**Screening silver-doped crystals for a wanted change in volume per atom**

Among 11 silver-doped crystals, one with a change in volume per atom of 0.6 % (tolerance 0.1 %) is sought. Each candidate is calculated in turn with PET-MAD-S 1.6 in UPET.

Distance to the site's neighbours for each candidate, from earlier calculations:

```
candidate,crystal structure,defect,mean distance to neighbours (Å)
MgRuSn4,I4/mcm,"Ag-doped, cell of 24 atoms",2.961
In2Hg5Te8,I-4m2,"Ag-doped, cell of 30 atoms",2.760
MgHgTe2,R3m,"Ag-doped, cell of 28 atoms",2.775
Mo,bcc,"Ag-doped, cell of 32 atoms",2.791
InPt5P,P4/mmm,"Ag-doped, cell of 28 atoms",2.858
In,bcc,"Ag-doped, cell of 32 atoms",3.024
Au2Bi,cubic Laves,"Ag-doped, cell of 24 atoms",3.294
CuSe2,Pnnm,"Ag-doped, cell of 24 atoms",2.713
AlRu,CsCl type,"Ag-doped, cell of 32 atoms",2.681
Sr2Cu3O5,Cmmm,"Ag-doped, cell of 40 atoms",2.141
SrAuSi3,I4mm,"Ag-doped, cell of 25 atoms",2.570
```

Among silver-doped crystals, a larger distance to the site's neighbours has mostly gone with a smaller change in volume per atom in earlier results, and the choice follows this. Start with Ag-doped In: -1.3 %. Too low, hence Ag-doped SrAuSi3, with distance to the site's neighbours 2.570 Å, which is smaller. It gives 0.3 %. Below the target, so a smaller distance to the site's neighbours is needed: Ag-doped Sr2Cu3O5, at 2.141 Å, gives 1.4 %. Result: none found. The results so far and the search rule place the wanted distance to the site's neighbours between 2.141 Å and 2.570 Å, but no untried candidate lies in that range. Closest: Ag-doped SrAuSi3, with 0.3 %.